Finding a crystal with a set minimum direct gap among crystals of space group I4/mmm

Which of 8 crystals of space group I4/mmm has a minimum direct gap of 4.88 eV, within 0.09 eV? Candidates are calculated one at a time, using r2SCAN+rVV10 in VASP 6.6.1. The geometries are PBE+D3(BJ)-relaxed.

For every candidate, the mean atomic mass is already known:

| candidate | mean atomic mass (u) |
|---|---|
| Nb2PbSb2O9 | 55.8 |
| GeF4 | 29.7 |
| TiF4 | 24.8 |
| Ca3Ga2Cl2O5 | 34.2 |
| Nb2PbBi2O9 | 68.2 |
| SnF4 | 38.9 |
| Li4I2O | 42.5 |
| PbF4 | 56.6 |

For crystals of space group I4/mmm, mean atomic mass and minimum direct gap tend to move in opposite directions. Earlier results show a higher mean atomic mass mostly paired with a smaller minimum direct gap. This steers the choice.

Candidate one is Nb2PbBi2O9. Result: 2.52 eV. The result falls short of the target. So the search moves to a lower mean atomic mass, picking SnF4 (38.9 u). The result is 4.11 eV. This undershoots. The search turns to GeF4, whose mean atomic mass is lower at 29.7 u. The result is 4.87 eV. This crystal meets the target of 4.88 eV. The search stops.